Screening crystals that contain iron for a target net spin moment per atom

Which of 11 crystals that contain iron has a net spin moment per atom of 0.967 μB within 0.070 μB is determined by LDA calculations in Quantum ESPRESSO, one candidate at a time. The underlying structures come from a prior relaxation with r2SCAN.

From earlier calculations, the candidates have the following densities of states near the Fermi level.

\begin{tabular}{lr}
\hline
candidate & DOS within 0.2 eV of the Fermi level (states/eV per atom) \\
\hline
BaSc2FeO6 (R-3) & 0.57 \\
FeCo3 (Cu3Au type) & 1.10 \\
Fe2O3 (R-3c) & 1.30 \\
InFeO3 (R3c) & 0.59 \\
FeTe (NiAs type) & 1.18 \\
AlFeO3 (R3c) & 0.34 \\
Ba2NbFeO6 (P4/mmm) & 0.26 \\
FeO (rock salt) & 0.67 \\
Sr2HfFeO6 (Fm-3m) & 0.37 \\
BiFeO3 (cubic perovskite) & 0.52 \\
LaFe5 (P6/mmm) & 1.19 \\
\hline
\end{tabular}

Earlier results for crystals that contain iron show that those with a higher density of states near the Fermi level mostly have a larger net spin moment per atom, which guides the choice.

The first candidate is Sr2HfFeO6, with a net spin moment per atom of 0.200 μB.

This is too low, so a crystal with a higher density of states near the Fermi level is next: FeO, at 0.67 states/eV per atom. It gives 2.000 μB.

A straight line through the last two points meets the target at a density of states near the Fermi level of about 0.50 states/eV per atom, so BiFeO3 (0.52 states/eV per atom) is next. It gives 0.598 μB.

By a straight line through the two latest results, the target lies near a density of states near the Fermi level of 0.56 states/eV per atom. BaSc2FeO6, at 0.57 states/eV per atom, is nearest and gives 0.200 μB.

With BaSc2FeO6, the result moved away from the target despite its density of states near the Fermi level. The density of states near the Fermi level is thus only a partial guide, and the search proceeds. Since the value falls short of the target, InFeO3 follows, with a higher density of states near the Fermi level (0.59 states/eV per atom) and a result of 0.954 μB.

The result meets the target of 0.967 μB within tolerance, and the search ends with this crystal after five runs.